**Searching among films that contain barium for a given electron affinity**

The task is to find, among 11 films that contain barium, a crystal whose electron affinity is 2.21 eV to within 0.10 eV. Each candidate is calculated in turn with LAK, using VASP. The crystal structures used here had been relaxed beforehand with PBEsol. The table below lists the band gap of every candidate, taken from earlier calculations.

```
candidate       crystal structure                    film  band gap (eV)
BaPCl(010)                     Cc                   4.7 Å          1.746
BaSeS3(001)                P2_1/m                  13.6 Å          1.606
BaHCl(100)                      –  9 Å, Ba at the surface          4.154
BaIF(100)                  P4/nmm                  13.8 Å          4.308
BaO(001)                rock salt                  16.8 Å          2.381
BaP2C(10-10)                 R-3m                   9.0 Å          1.056
BaAgBi(11-20)            P6_3/mmc                   9.8 Å          0.408
Ba3GaN3(0001)              P6_3/m                  14.2 Å          0.761
BaSrH2Cl2(100)                  –  9 Å, Sr at the surface          4.551
BaPbH2Cl2(100)                  –  9 Å, Pb at the surface          2.644
BaCaH2Cl2(100)                  –  9 Å, Ca at the surface          4.486
```

For films that contain barium, earlier results suggest that a larger band gap mostly goes with a smaller electron affinity. This trend helps us decide which candidate to try next. Our first choice is BaO(001). Its electron affinity is 0.90 eV. That falls short of the target, so we move to BaAgBi(11-20), which has a smaller band gap of 0.408 eV. The calculation gives 3.14 eV. A straight line through the last two results puts the target at a band gap of about 1.227 eV. Of the candidates left, BaP2C(10-10) is closest, at 1.056 eV. It gives 3.61 eV. The result for BaP2C(10-10) moved away from the target, against the rule of thumb, so the band gap is not all that counts. We continue the search. Because the value is above the target, we look for a larger band gap and take BaPCl(010) (1.746 eV). Its result is 2.18 eV. This matches the target of 2.21 eV, so the search stops after four runs.